**Adjusting the share of O replaced by P to obtain the required distance to the site's neighbours in SnO2 (rutile)**

Using the unnamed code with PBEsol, a series of runs is made to locate the share of O replaced by P at which the distance to the site's neighbours of SnO2 (rutile) matches 2.0704 Å to within 0.0200 Å. Calculations can be run only at the following settings: 0, 3.12, 6.25 and 12.5 %.

A first calculation at 12.5 % returns 2.4217 Å. The first run was made at one end of the range of settings, and its value came out too high. Only settings on one side of it therefore remain, so 6.25 % was run next, giving 2.3872 Å. The step helped but fell short, and so 0 %, beyond it, is tried next. It gives 2.0688 Å. This falls within tolerance, so the search is complete after three runs.

The runs described above are listed in the table below in the order in which they were carried out.

<table>
<tr><th>share replaced (%)</th><th>mean distance to neighbours (Å)</th></tr>
<tr><td>12.5</td><td>2.4217</td></tr>
<tr><td>6.25</td><td>2.3872</td></tr>
<tr><td>0</td><td>2.0688</td></tr>
</table>